### Formation energy of crystals of space group Fm-3m: search for a set value

Target: a formation energy of -1.3715 eV/atom within 0.0600 eV/atom. Candidates: 10 crystals of space group Fm-3m. Calculations: PBE, CP2K, one at a time.

Earlier calculations give the following values of mean nearest-neighbour distance for the candidates.

```
candidate,mean nearest-neighbour distance (Å)
BaSrTa2O6,2.2100
Rb2SeBr6,2.8951
TiSnPb2O6,2.1692
K2ReCl6,2.6369
Hf3Sn,3.0527
Rb2PtI6,3.0321
Ba6SnPbO2,3.0177
Zr3Sn,3.0739
ScPb2BiO6,2.2652
Ti3Sn,2.8689
```

Trend for crystals of space group Fm-3m from earlier results: larger mean nearest-neighbour distance, mostly higher formation energy. The candidates are chosen accordingly. Starting with Hf3Sn, the formation energy comes out as 0.0262 eV/atom. The result exceeds the target. Next: K2ReCl6, whose mean nearest-neighbour distance is smaller (2.6369 Å). Result: -1.3771 eV/atom. The result matches the target -1.3715 eV/atom, so this is the crystal looked for. The search stops after two runs.